The question is which of 14 crystals that contain lead reaches a band gap of 2.4 eV, within 0.1 eV. I compute the candidates one by one with MS2 in VASP 6.6.1. For each candidate, the formation energy is available from earlier calculations:

| candidate | structure | formation energy (eV/atom) |
|---|---|---|
| Hf2SiPbO8 | P2 | −2.70 |
| HgPb3Te4 | Pm-3m | −0.26 |
| ScNbPb2O6 | Pmm2 | −2.38 |
| BaTiSnPbO6 | F-43m | −2.47 |
| Ge5Pb3 | P3m1 | 0.27 |
| CdPbSe2 | P-4m2 | −0.38 |
| AuPb4 | Ccce | −0.04 |
| MgPbSe2 | P6_3mc | −0.78 |
| NbPb2BiO6 | Pmm2 | −1.68 |
| SnPbO3 | P4mm | −1.60 |
| LiRuPb2 | Heusler | 0.09 |
| SrHf2PbO6 | P4/mmm | −3.10 |
| BaSn2PbO6 | P4/mmm | −2.02 |
| Li2PbBiN | P4mm | −0.01 |

Among crystals that contain lead, those with a higher formation energy have mostly shown a smaller band gap in earlier results. I relied on this when selecting candidates.

Starting with CdPbSe2, I obtain a band gap of 1.0 eV. That is too low, so I take a crystal with a lower formation energy next: NbPb2BiO6, with −1.68 eV/atom. It gives 1.5 eV. Since the value is below the target, I choose BaTiSnPbO6, whose formation energy is lower at −2.47 eV/atom. Its result is 3.2 eV. A linear estimate from the last two results points to a formation energy near −2.10 eV/atom. The closest remaining candidate is BaSn2PbO6, at −2.02 eV/atom, which gives 1.7 eV. From a straight line through the last two points, the target should lie at a formation energy of about −2.23 eV/atom. Among the remaining crystals, ScNbPb2O6 at −2.38 eV/atom is closest. It gives 2.3 eV. This crystal meets the target of 2.4 eV, which ends the search.